Among 8 crystals of space group P2, one with a band gap within 0.100 eV of 4.184 eV is sought. Calculations with HSE06@PBE in GPAW are run for one candidate at a time. For the crystal structures, a prior relaxation with PBEsol was used.

Already available for all candidates is the mean atomic mass, given in this table.

```
candidate  mean atomic mass (u)
SiGeCO6                   23.19
SnCO4                     32.45
Zn2TeSe                   84.33
SiSn3O8                   42.68
SiCO4                     17.35
GeCO4                     24.77
Li6SbAsO8                 22.89
MgZnTe2O8                 39.41
```

Earlier results for crystals of space group P2 show that those with a higher mean atomic mass mostly have a smaller band gap. This guides the choice of candidates. The search begins with SiSn3O8, which gives 3.450 eV. The result falls short of the target. Moving to a lower mean atomic mass, the next candidate is SnCO4 (32.45 u), which gives 3.465 eV. With the result too low, GeCO4 follows, having a lower mean atomic mass of 24.77 u. It gives 5.895 eV. After three runs, the search ends without a match. Judging from the computed results and the search rule, the mean atomic mass of the wanted crystal is expected to lie between 24.77 u and 32.45 u. No remaining candidate has a mean atomic mass in that interval. The closest result was that of SnCO4, with 3.465 eV.